Which of 14 crystals that contain rhodium has a Fermi velocity of 3.60 ×10⁵ m/s, within 0.20 ×10⁵ m/s? We calculate the Fermi velocity one candidate at a time with LDA in Elk 10.4.9. The calculations start from structures that had already been relaxed with PBEsol.

The mean atomic mass is already known for every candidate and is listed in the table below.

| candidate | mean atomic mass (u) |
|---|---|
| RhRu (R-3m) | 101.99 |
| RhRu (WC type) | 101.99 |
| AlRh (CsCl type) | 64.95 |
| MgAlRh2 (Heusler) | 64.28 |
| RhRu (CsCl type) | 101.99 |
| Pt3Rh (Cmmm) | 172.04 |
| TiRh2W (P4/mmm) | 109.38 |
| YRh (CsCl type) | 95.91 |
| PdRh (P4/mmm) | 104.66 |
| TaRh3 (Cu3Au type) | 122.42 |
| Al2Rh (P4/mmm) | 52.29 |
| Li2GaRh (F-43m) | 46.63 |
| Li2InRh (F-43m) | 57.90 |
| Al2RhRu (P4/mmm) | 64.49 |

For crystals that contain rhodium, earlier results indicate that the Fermi velocity is mostly lower where the mean atomic mass is higher, and the search made use of this. The search starts with Li2InRh, for which the Fermi velocity is 7.57 ×10⁵ m/s. The value exceeds the target, so the next candidate has a higher mean atomic mass. This is TaRh3, with 122.42 u, and it gives 5.40 ×10⁵ m/s. To bring the result down, we choose a crystal with a higher mean atomic mass, Pt3Rh at 172.04 u, which gives 3.44 ×10⁵ m/s. The search thus ends with this crystal as the one that was sought.